A target formation energy among crystals of four elements

We searched 13 crystals of four elements for one with a formation energy of -1.31 eV/atom, within 0.06 eV/atom, computing the formation energy of each candidate in turn with PBEsol in Quantum ESPRESSO. The mean atomic mass, already known for every candidate, is listed below.

```
candidate	structure	mean atomic mass (u)
NaScRu2O6	I-42m	37
Cs2Ga2Br3Cl3	Fmm2	75
Li2Ni3SbO8	R-3m	31
GeBiSbTe4	I-4m2	131
TiVMoC2	R3m	44
Zn2GaPN4	I-4	36
ReW2S6O3	Cmmm	66
Mn2Ni4HgSi	R-3m	72
Mn3Co3Ni2N2	P-4m2	49
Mg2ZnCdO4	C2/m	36
Y2AlGaN4	P3m1	41
InAgAu4Sn6	P3m1	144
La2TiAlSe6	Fm-3m	83
```

For crystals of four elements, earlier results show a higher formation energy mostly where the mean atomic mass is higher, so this trend guides the search.

We started with Zn2GaPN4, which gives -0.56 eV/atom.

The result exceeds the target, so the next choice was Li2Ni3SbO8, with its lower mean atomic mass of 31 u. It gives -1.29 eV/atom.

This lies within the tolerance around the target of -1.31 eV/atom, so this crystal is the one sought, found after two runs.